# Screening films that contain zirconium for a target minimum direct gap

Which of 12 films that contain zirconium has a minimum direct gap of 0.444 eV, within 0.100 eV? I calculate the minimum direct gap candidate by candidate with PBEsol in VASP 6.6.1. Earlier calculations give the following mean nearest-neighbour distance for the candidates.

```
candidate           crystal structure                    film  mean nearest-neighbour distance (Å)
Ba2ZrS4(100)                   I4/mmm                   9.9 Å                                 2.65
ZrHfC2(10-10)                    R-3m                   3.8 Å                                 2.16
ZrZnO3(11-20)                     R3c                  10.6 Å                                 1.97
ZrHf2O6(010)                        –  8 Å, Zr at the surface                                 2.01
Zr3Sn3Te2S10(110)                   –  8 Å, Te at the surface                                 2.48
Zr3Si3N6Cl2F4(010)                  –  7 Å, Cl at the surface                                 1.80
ZrSiC2(11-20)                  P6_3mc                   8.4 Å                                 1.91
ZrSiN2F2(010)                       –   7 Å, F at the surface                                 1.74
Ce2ZrO6(10-10)                  P-3m1                  13.0 Å                                 2.16
SrZrO3(100)                      Pnma                   5.8 Å                                 2.08
Sr2ZrHfO6(100)                   I4/m                  11.5 Å                                 2.11
Zr3S2O4(001)                        –   8 Å, S at the surface                                 2.14
```

Guide for the search: among films that contain zirconium, earlier results show that a larger mean nearest-neighbour distance mostly comes with a smaller minimum direct gap.

Run 1: ZrSiN2F2(010), with a minimum direct gap of 2.704 eV.

Since the result exceeds the target, I choose ZrHfC2(10-10), with a larger mean nearest-neighbour distance of 2.16 Å. It yields 0.493 eV.

The result is close enough to 0.444 eV, so this crystal is my answer.